To find a crystal with a formation energy of −1.8463 eV/atom within 0.0400 eV/atom among 10 crystals of space group Pmmm that contain fluorine, candidates are calculated one after another with PBE in VASP.

Values of the volume per atom, known from earlier calculations, are given for each candidate in the table below.

| candidate | volume per atom (Å³) |
|---|---|
| CsCdIF2 | 27.90 |
| HfSn3F10 | 14.02 |
| HfPb3F10 | 14.50 |
| Zr2Pb2N3F3 | 15.42 |
| TiPb3F10 | 14.08 |
| HfGe3F10 | 12.47 |
| Sr3HfF10 | 13.89 |
| ZrPb3F10 | 14.59 |
| MoSnO4F2 | 15.60 |
| CsPbIF2 | 32.35 |

Earlier results show a trend among crystals of space group Pmmm that contain fluorine: the volume per atom and the formation energy mostly rise together, so a larger volume per atom points to a higher formation energy. The candidates are chosen accordingly.

HfGe3F10 comes first and gives −2.4354 eV/atom. With the result below the target, the search moves to a larger volume per atom and takes MoSnO4F2 (15.60 Å³), which gives −1.8416 eV/atom. This crystal meets the target of −1.8463 eV/atom, so the search ends after two runs.